# The biaxial strain in the (0001) plane needed for a target volume per atom in KBe2BO3F2 (R32)

This search looks for the biaxial strain in the (0001) plane at which the volume per atom of KBe2BO3F2 (R32) hits 11.68 Å³ to within 0.01 Å³, using PET-MAD-S 1.6 as implemented in UPET 0.3.1. The setup allows runs at -2.25, -1.5, -0.75 and 0 % and at nothing in between.

We start at 0 % and get 11.73 Å³.

The value so far is too high. Since stretching a crystal usually gives it more volume, the next setting to try is -1.5 %, which gives 11.64 Å³.

Drawing a straight line through the last two points puts the target near -0.83 %. So we go to -0.75 %, which gives 11.68 Å³.

This is close enough to the target of 11.68 Å³, and the search stops after three runs.